We have 10 crystals that contain strontium. We want one with a shear modulus of 12.2 GPa, give or take 3.0 GPa. Each candidate is calculated in turn with PBEsol in the unnamed plane-wave code. The formation energy of every candidate is known from earlier calculations. Here they are.

```json
[
  {"candidate": "Sr2NiCuAs2 (P-6m2)", "formation energy (eV/atom)": -0.801},
  {"candidate": "Sr2TiRuO6 (Fm-3m)", "formation energy (eV/atom)": -2.589},
  {"candidate": "SrHfTi2O6 (P4/mmm)", "formation energy (eV/atom)": -2.808},
  {"candidate": "SrAgAs (P4_2/mmc)", "formation energy (eV/atom)": -0.520},
  {"candidate": "SrZrTiPbO6 (Pmm2)", "formation energy (eV/atom)": -2.868},
  {"candidate": "BaSrHfSnO6 (P4/nmm)", "formation energy (eV/atom)": -2.853},
  {"candidate": "SrMnSeO6 (P312)", "formation energy (eV/atom)": -1.724},
  {"candidate": "Sr3Si2Sb4 (C2/c)", "formation energy (eV/atom)": -0.613},
  {"candidate": "BaSrHfTiO6 (P4/mmm)", "formation energy (eV/atom)": -3.309},
  {"candidate": "BaSrZn2S2O2 (Amm2)", "formation energy (eV/atom)": -1.853}
]
```

Earlier results on crystals that contain strontium help here. Where the formation energy is higher, the shear modulus is mostly lower. The next candidate is chosen on this basis. The search begins with BaSrZn2S2O2, which gives 39.8 GPa. Too high. The next choice is Sr2NiCuAs2, whose formation energy is higher, at −0.801 eV/atom. Its result is 41.3 GPa. The result for Sr2NiCuAs2 moved away from the target, against the rule of thumb. So the formation energy is not all that counts. The search continues. We are above the target. We pick a crystal with a higher formation energy. That is SrAgAs, with −0.520 eV/atom, and it gives 11.6 GPa. The target was 12.2 GPa. This crystal meets it, so the search stops here.